# Searching crystals that contain indium for a target density of states near the Fermi level

Target: a density of states near the Fermi level of 0.34 states/eV per atom, within 0.02 states/eV per atom, among 11 crystals that contain indium. Candidates were calculated one by one with PBEsol in Quantum ESPRESSO 7.5. Earlier calculations give the mean nearest-neighbour distance of each candidate:

```json
[
  {"candidate": "InAgAu2", "structure": "Amm2", "mean nearest-neighbour distance (Å)": 2.8783},
  {"candidate": "In2AsN", "structure": "P3m1", "mean nearest-neighbour distance (Å)": 2.2863},
  {"candidate": "TiInAu2", "structure": "Heusler", "mean nearest-neighbour distance (Å)": 2.8381},
  {"candidate": "Ga3InN4", "structure": "Pm-3m", "mean nearest-neighbour distance (Å)": 2.1767},
  {"candidate": "Al3InSb4", "structure": "Pm-3m", "mean nearest-neighbour distance (Å)": 2.8937},
  {"candidate": "MgIn2GeO6", "structure": "P4/mmm", "mean nearest-neighbour distance (Å)": 1.9805},
  {"candidate": "In2Ni3Sb2", "structure": "C2/m", "mean nearest-neighbour distance (Å)": 2.5423},
  {"candidate": "InTlBi2", "structure": "P4/mmm", "mean nearest-neighbour distance (Å)": 3.3145},
  {"candidate": "In3BAs4", "structure": "R3m", "mean nearest-neighbour distance (Å)": 2.4265},
  {"candidate": "InCu2N", "structure": "R-3m", "mean nearest-neighbour distance (Å)": 2.2357},
  {"candidate": "LiIn2Pd", "structure": "Heusler", "mean nearest-neighbour distance (Å)": 2.8171}
]
```

Among earlier results for crystals that contain indium, those with a larger mean nearest-neighbour distance mostly have a higher density of states near the Fermi level, which guides the choice here.

The first candidate is Al3InSb4, with a density of states near the Fermi level of 0.57 states/eV per atom. Above the target, hence a smaller mean nearest-neighbour distance: In3BAs4, with 2.4265 Å, gives 0.06 states/eV per atom. A straight line through the last two results puts the target at a mean nearest-neighbour distance of about 2.6830 Å. Of those left, LiIn2Pd comes nearest (2.8171 Å), and it gives 0.26 states/eV per atom. Linearly, the target should lie at a mean nearest-neighbour distance of about 2.9733 Å. The nearest remaining crystal is InAgAu2 (2.8783 Å), which gives 0.31 states/eV per atom. No crystal was found. On the evidence gathered and the rule steering the search, the mean nearest-neighbour distance ought to lie between 2.8783 Å and 2.8937 Å, and no untried candidate has a mean nearest-neighbour distance in that range. The best result was InAgAu2's, at 0.31 states/eV per atom.